On the biaxial strain in the (11-20) plane required for a given density of NiRuGe4 (R-3m)

This problem asks for the biaxial strain in the (11-20) plane that brings the density of NiRuGe4 (R-3m) to 7.297 g/cm³, within 0.007 g/cm³. Each run is a PBE calculation in CP2K 2026.2. Runs are possible at 0, +1, +2 and +3 %, and at no intermediate or other setting.

The search begins at 0 %, where the result is 7.395 g/cm³.

It is known that stretching a crystal usually lowers its density. As the value so far is too high, the next setting lies on the side this indicates, and the run at +2 % gives 7.311 g/cm³.

The last step went in the right direction but not far enough, so the next run is made further on, at +3 %. It gives 7.277 g/cm³.

The search ends without a setting that reaches 7.297 g/cm³ within the tolerance. Between the neighbouring settings +2 % and +3 % the target is crossed, but neither result is close enough. Of the two, +2 % comes closest with 7.311 g/cm³. Interpolating linearly gives about +2.4 %.